**Worked example: finding the share of Sn replaced by Pb at which SiGeSn (Ima2) reaches a chosen volume per atom**

Let us find the share of Sn replaced by Pb at which SiGeSn (Ima2) reaches a volume per atom of 26.914 Å³, to within 0.070 Å³. We try settings one at a time, calculating each with SIESTA 5.4.2 at the vdW-DF-C09 level. Only the settings 0, 25, 50, 75 and 100 % are open to us, so we work with these.

We start at 0 %. The result is 25.984 Å³.

We began at one end of the range and got a value below the target. The search can only continue in one direction now. Trying 25 % gives 26.356 Å³.

That step helped but fell short. Going on to 75 % gives 26.874 Å³.

This meets the target of 26.914 Å³ within the tolerance, which took three runs in all.